Using PBEsol in SIESTA, I searched 10 crystals that contain lanthanum for a formation energy of -0.54 eV/atom, within 0.04 eV/atom, one calculation at a time. I started from earlier calculations, which provide the volume per atom of every candidate, as listed below.

```json
[
  {"candidate": "LiLaPbP2", "structure": "Pmmm", "volume per atom (Å³)": 21.627},
  {"candidate": "LaNi2Si2", "structure": "I4/mmm", "volume per atom (Å³)": 15.919},
  {"candidate": "La2Cu2SnPb", "structure": "P-6m2", "volume per atom (Å³)": 24.445},
  {"candidate": "La2PN", "structure": "P4/nmm", "volume per atom (Å³)": 23.681},
  {"candidate": "LiLaSnP2", "structure": "Pmmm", "volume per atom (Å³)": 20.819},
  {"candidate": "LaGa3", "structure": "Cu3Au type", "volume per atom (Å³)": 21.335},
  {"candidate": "LaIn2", "structure": "P6_3/mmc", "volume per atom (Å³)": 27.384},
  {"candidate": "LaPb3", "structure": "Cu3Au type", "volume per atom (Å³)": 29.606},
  {"candidate": "La2BiN", "structure": "P4/nmm", "volume per atom (Å³)": 27.088},
  {"candidate": "SrLaTaZnO6", "structure": "F-43m", "volume per atom (Å³)": 12.663}
]
```

Earlier results for crystals that contain lanthanum show that those with a larger volume per atom mostly have a higher formation energy, and I used this to guide my choice. I started with La2PN, which gives -1.44 eV/atom. That is too low, so next comes a crystal with a larger volume per atom: LaIn2, with 27.384 Å³. It gives -0.53 eV/atom. So this is the crystal the search was meant to find.